Finding the biaxial strain in the (001) plane that gives HfO2 (rutile) the wanted density

Using LDA in GPAW, we look for the biaxial strain in the (001) plane at which HfO2 (rutile) has a density of 9.43 g/cm³, give or take 0.02 g/cm³. The settings we can compute are limited to 0, +1.2, +2.4 and +3.6 %.

To begin with, we calculate at 0 % and get 9.57 g/cm³. The value so far is too high. Since stretching a crystal usually lowers its density, the next setting to try is +2.4 %, which gave 9.26 g/cm³. From a straight line through the two latest points, the target should lie near +1.1 %. At +1.2 %, the nearest available setting, we get 9.42 g/cm³. With that, the result is within the tolerance and the search is done.